Target: a Young's modulus of 74.16 GPa ± 9.00 GPa, among 10 crystals of space group R3m. Each Young's modulus is calculated individually with PET-MAD-S 1.6 in UPET 0.3.1. Known values of mean nearest-neighbour distance from earlier calculations are collected here for all candidates.

```
candidate,mean nearest-neighbour distance (Å)
AlGaSbAs,2.513
Pb5Te2Se2S,3.111
HfNb2V2N5,2.137
GaIn6As5P2,2.564
Al4P3N,2.187
Si2Ge3Sn2C,2.296
CaAg4SbP,2.761
SiGeSn2,2.596
NaAsTeSe,2.848
B2CS,1.692
```

For crystals of space group R3m, earlier results link a larger mean nearest-neighbour distance to a lower Young's modulus in most cases. This trend guides which candidate is tried next.

For CaAg4SbP, the first candidate, the calculated Young's modulus is 38.69 GPa. Since the value is too low, we choose SiGeSn2, whose mean nearest-neighbour distance is smaller at 2.596 Å. The result is 60.26 GPa. Joining the last two results by a straight line gives a mean nearest-neighbour distance of about 2.490 Å. AlGaSbAs, with 2.513 Å, is nearest among those left and yields 85.33 GPa. Too high. The next candidate, GaIn6As5P2, has a larger mean nearest-neighbour distance of 2.564 Å and gives 70.65 GPa. This crystal meets the target of 74.16 GPa within tolerance, so the search stops.